**Comparing crystals of three elements against a target minimum direct gap**

Calculations with PBEsol, run in Quantum ESPRESSO 7.5, are made one candidate at a time to find which of 17 crystals of three elements reaches a minimum direct gap of 4.370 eV, within 0.200 eV. Structural relaxation was done beforehand, with PBE.

The known values of the mean atomic mass for all candidates are as follows.

```
candidate  structure  mean atomic mass (u)
VGaO4           Cmmm                 30.78
ZnSiN2        Pna2_1                 30.37
Sn4SeS7          R3m                 64.85
Sc2InN3         Immm                 41.13
SnPbF4          P2_1                 66.98
La4Ti3O12        R-3                 46.91
InAuO3          C2/c                 71.96
CaMgF4        Cmc2_1                 23.40
SiAs2O5       Cmc2_1                 32.24
ScAlO3           R32                 23.99
Al2Ga3Sb5      I-4m2                 87.19
CaTiO3          Amm2                 27.19
Zr3HfSe8       P-42m                 90.33
Sc3AlO6           Cm                 25.78
GaAlP2           R3m                 39.66
Sc2CdS4          I-4                 47.22
Mg6Se5S         P3m1                 47.73
```

Earlier results indicate that, for crystals of three elements, the minimum direct gap is mostly smaller where the mean atomic mass is higher. The choice of candidates follows this pattern.

First in line is Sc2CdS4, with a calculated value of 2.566 eV.

The result lies below the target. The next candidate therefore has a lower mean atomic mass: CaMgF4, at 23.40 u, which gives 6.587 eV.

A linear estimate from the last two results places the target near a mean atomic mass of 36.53 u. The closest remaining candidate is GaAlP2 (39.66 u), which yields 1.651 eV.

A linear estimate based on the last two results points to a mean atomic mass of about 30.70 u, and VGaO4, the nearest remaining candidate at 30.78 u, yields 0.409 eV.

Contrary to the rule of thumb, VGaO4 took the value further from the target. The mean atomic mass is clearly not all that counts, and the search continues. To bring the value up, the search moves to a lower mean atomic mass. With 23.99 u, ScAlO3 is chosen, and it gives 4.401 eV.

The result is close enough to 4.370 eV, so this crystal is the one the search was looking for.